### Finding the biaxial strain in the (110) plane that gives NbAs (I4_1md) the wanted volume per atom

To find out at which biaxial strain in the (110) plane the volume per atom of NbAs (I4_1md) equals 16.79 Å³ within 0.05 Å³, a series of LDA runs was made in SIESTA. Keep in mind that results exist only at -2, -1, 0, +1 and +2 %.

Starting at 0 %, we get 17.07 Å³.
So far the result is too high. We know that stretching a crystal usually gives it more volume, so the search moves to -1 %. That run gives 16.81 Å³.
That result is within the tolerance, which ends the search.